The aim is to find the biaxial strain in the (111) plane giving ZrNbF6 (Fm-3m) an in-plane stress of 0.204 GPa, accurate to 0.020 GPa. Each run is a PBE calculation in VASP 6.6.1. The runs are restricted to -1, -0.5, +0.5 and +1 %. No other settings can be used.

Starting at −0.5 %, the result is −0.118 GPa. The value so far is too low. Since more stretching needs more tensile stress, the next run moves to +0.5 %, which gives 0.109 GPa. On a straight line through the two most recent points, the target would be met at about +0.92 %. The closest available setting, +1 %, gives 0.212 GPa. The result lies within the tolerance, which ends the search after three runs.